NiSiGe (half-Heusler): finding the biaxial strain in the (001) plane that gives a chosen mean nearest-neighbour distance

We seek the biaxial strain in the (001) plane at which the mean nearest-neighbour distance of NiSiGe (half-Heusler) comes to 2.400 Å, within 0.002 Å. Each run is a calculation with PET-MAD-S 1.6 in UPET. The settings open to calculation are -2, -1, 0, +1 and +2 %.

The search starts at 0 %, where the value is 2.393 Å. At this stage the value is too low. Because stretching a crystal usually moves its atoms apart, the search moves to +2 %. The result is 2.411 Å. A linear estimate from the last two runs puts the target near +0.8 %. We run at +1 %, the closest available setting, and obtain 2.401 Å. With this result the target is met within the tolerance. In total the search took three runs.

The table below lists all runs described above in the order in which they were made.

| strain (%) | mean nearest-neighbour distance (Å) |
|---|---|
| 0 | 2.393 |
| 2 | 2.411 |
| 1 | 2.401 |